## Search among crystals of space group P3m1 that contain bromine for a given elastic constant C11

This search covers 11 crystals of space group P3m1 that contain bromine. It seeks an elastic constant C11 of 93 GPa (tolerance 3 GPa) and calculates it with PBE+D3(BJ) in VASP 6.6.1 for one candidate at a time.

The formation energy of each candidate, known from earlier calculations:

```json
[
  {"candidate": "Pb2I3Br", "formation energy (eV/atom)": -0.98},
  {"candidate": "Sn2I3Br", "formation energy (eV/atom)": -0.86},
  {"candidate": "Zn2BrN", "formation energy (eV/atom)": -0.22},
  {"candidate": "NaInBr4", "formation energy (eV/atom)": -1.00},
  {"candidate": "Zn2PBr", "formation energy (eV/atom)": -0.40},
  {"candidate": "Zn2BrCl3", "formation energy (eV/atom)": -1.13},
  {"candidate": "Sr2I3Br", "formation energy (eV/atom)": -2.10},
  {"candidate": "PtAsBr", "formation energy (eV/atom)": -0.33},
  {"candidate": "ZrAsBr", "formation energy (eV/atom)": -1.00},
  {"candidate": "Mg2IBr3", "formation energy (eV/atom)": -1.63},
  {"candidate": "Cd2BrCl3", "formation energy (eV/atom)": -1.15}
]
```

Among crystals of space group P3m1 that contain bromine, a higher formation energy has mostly gone with a higher elastic constant C11 in earlier results, and the choice follows this.

Pb2I3Br is run first and yields 25 GPa. That is too low, so a crystal with a higher formation energy is next: Zn2BrN, at -0.22 eV/atom. It gives 133 GPa. Joining the last two results by a straight line points to a formation energy of about -0.50 eV/atom. Among the rest, Zn2PBr, at -0.40 eV/atom, is closest. Its result is 94 GPa. The match to 93 GPa identifies this crystal as the one sought. Three runs were made in all.